**Choosing one of the crystals of space group P6_3/mmc by its refractive index**

In this part I wanted to find out which of 13 crystals of space group P6_3/mmc has a refractive index of 1.7, within 0.1. I calculated the refractive index for one candidate at a time with PBE in VASP.

I started from earlier calculations of the band gap, which I collected for all candidates in this table:

| candidate | band gap (eV) |
|---|---|
| Mg2In2O5 | 1.41 |
| LiBeBi | 0.80 |
| BaLiPdH3 | 1.28 |
| CaS | 2.77 |
| CsCaBr3 | 4.20 |
| Li3As | 0.64 |
| LiBC | 0.85 |
| ScAgO2 | 2.18 |
| YAlO3 | 3.56 |
| MgO | 3.28 |
| LiGaC | 1.09 |
| LiAlC | 1.84 |
| Hf2SN2 | 0.90 |

I chose the next candidate based on earlier results for crystals of space group P6_3/mmc, where a larger band gap usually comes with a lower refractive index.

My first calculation was for Hf2SN2, with a result of 2.9. Because the result was too high, I looked for a larger band gap and chose CaS at 2.77 eV. I got 2.0. I drew a straight line through my last two results, which reaches the target at a band gap of roughly 3.39 eV. I therefore chose MgO, whose band gap is 3.28 eV, and got 1.7. That meets the target of 1.7 within the tolerance, so this is the crystal I wanted, found after three runs.